At what share of P replaced by As does the density of InP (wurtzite) reach 5.0 g/cm³, to within 0.1 g/cm³? We answer this with calculations using PBE in GPAW. The setting cannot be varied freely here, because results can be obtained at 0, 25, 50, 75 and 100 % and at no other values.

The first run, at 75 %, gives 5.2 g/cm³. This is too high, and a single run does not tell us which way to go, so we make a second run at 100 %. It gives 5.4 g/cm³. From a linear estimate through the last two runs, the target should lie near 50 %. The closest setting on offer is 50 %, which gives 5.0 g/cm³. This meets the target: at 50 % the value is 5.0 g/cm³, after three runs in all.